The aim is to find the strain along [11-20] under uniaxial stress at which Al2O3 (R3m) has a minimum direct gap of 5.73 eV, to within 0.01 eV. I use HSE06@PBE in GPAW. Before these calculations, all structures were relaxed with PBE. I can run calculations only at the following settings: -1.5, -0.75, 0, +0.75 and +1.5 %.

At 0 %, the result is 5.76 eV. That is too high, and one run does not show which way to go, so I try +0.75 %. It gives 5.73 eV. This result lies within the tolerance of the target, and I stop after two runs.